Which pressure brings the lattice parameter c of Hf3Ti3C4 (P3m1) to 15.29 Å, within 0.03 Å? The answer is sought with PET-OMAD-S in UPET. Calculations are available only at the following settings: 0, 4, 8, 12 and 16 GPa.

At 0 GPa, the result is 15.73 Å. The value so far is too high. Since pressure usually shortens the lattice parameters, the next run moves to 4 GPa, which gives 15.56 Å. Drawing a straight line through the last two results puts the target near 10.4 GPa. At the nearest setting, 12 GPa, the result is 15.29 Å. That falls within the tolerance, which ends the search. It took three runs in total.